Here the question is at which pressure the band gap of SrCaSn2O6 (Fm-3m) comes to 1.99 eV (within 0.03 eV). Calculations with PBE in SIESTA provide the answer. All structures were taken from an earlier relaxation with PBEsol. Runs are available at 0, 2.5, 5 and 7.5 GPa and at no other settings.

The first run, at 0 GPa, gives 1.40 eV. Because the first run was already at a limit of the range and came out too low, the remaining choices all fall on one side. 2.5 GPa was next in line and produced 1.60 eV. From a straight line through the last pair of results, the target should be reached near 7.4 GPa. The nearest setting available to us is 7.5 GPa, and it yields 1.98 eV. This is within the tolerance of the target value, so the search ends here after three runs.